The aim was to identify, among 14 crystals that contain tantalum, a crystal whose effective hole mass is 1.36 mₑ to within 0.08 mₑ, with each candidate calculated in turn by PBEsol in CP2K 2026.2.

For each candidate, the table below gives the minimum direct gap obtained in earlier calculations.

```
candidate,structure,minimum direct gap (eV)
Ta3SbN4O4,Cm,2.17
YTaO4,I4_1/a,4.72
Ba2ScTaO6,P4/mmm,1.21
Lu2TaNbO8,P2,3.59
Ba3SrTaNbS9,P3m1,0.41
TaSN,C2/m,1.15
LuTaO4,P-4m2,2.69
Sc3TaO7,C222_1,3.55
YTaGe2O8,I-4m2,3.49
TaSn2BiO6,R-3,2.04
LaYTa2O8,P2,4.20
Ca2TaSbO6,I4/m,1.81
YScTa2O8,Cm,3.90
MgTaNbO6,P4_2nm,2.50
```

In earlier results for crystals that contain tantalum, crystals with a larger minimum direct gap mostly had a larger effective hole mass as well, which guides the selection here.

1. Calculated first, TaSN has an effective hole mass of 1.03 mₑ.
2. As the result is too low, Ca2TaSbO6 was taken next because of its larger minimum direct gap, 1.81 eV, and it gives 0.39 mₑ.
3. The result for Ca2TaSbO6 runs counter to the rule of thumb and lies further from the target, so the minimum direct gap does not settle the matter by itself. With the result below the target, we turned to Lu2TaNbO8, whose minimum direct gap of 3.59 eV is larger, and found 1.73 mₑ.
4. On a linear estimate from the two most recent results, the target corresponds to a minimum direct gap near 3.10 eV. The closest remaining candidate is YTaGe2O8, at 3.49 eV. Its result is 2.42 mₑ.
5. Contrary to the rule of thumb, the result for YTaGe2O8 moved away from the target, which shows that the minimum direct gap alone does not determine the outcome. As the result is too high, TaSn2BiO6 was taken next because of its smaller minimum direct gap, 2.04 eV, and it gives 0.54 mₑ.
6. A linear estimate from the last two results places the target near a minimum direct gap of 2.67 eV. The closest remaining candidate is LuTaO4, with 2.69 eV. It gives 1.39 mₑ.

With this result, the search has found the crystal it was looking for, after six runs.